### The lattice parameter c of GeO2 (rutile) as a function of pressure

Using PBEsol in Quantum ESPRESSO 7.5, we look for the pressure at which GeO2 (rutile) reaches a lattice parameter c of 2.8739 Å, allowing a deviation of 0.0006 Å. Runs exist for 0, 1.5, 3 and 6 GPa and for no other settings, so the question has to be answered on this grid.

At 0 GPa, the starting point, the result is 2.8857 Å. Our current result is too high. We know from physics that pressure usually shortens the lattice parameters. This points to 1.5 GPa as the next setting, and the calculation gives 2.8828 Å. The linear estimate from the last two runs is about 6.1 GPa. The nearest available setting is 6 GPa, and there the value is 2.8740 Å. Since this lies within the tolerance, no further runs are needed. In total the search took three runs.